## Tuning the volume per atom of Ti2Ge2Te5 (P-3m1) by strain along [11-20] under uniaxial stress

For Ti2Ge2Te5 (P-3m1), we want the strain along [11-20] under uniaxial stress at which its volume per atom equals 25.87 Å³ within 0.01 Å³. Runs with rev-vdW-DF2 in VASP 6.6.1 settle this. The settings available for the runs were -1, 0, +1 and +2 %, and no others.

Starting with +2 %, we get 26.05 Å³. The value so far is too high. Since stretching a crystal usually gives it more volume, the next setting should lie on the side that corrects this, so we try +1 %, which gives 25.96 Å³. Drawing a straight line through the last two results, we expect the target at about 0.0 %. The nearest setting we can use is 0 %. It gives 25.87 Å³. With this result inside the tolerance, we can stop the search.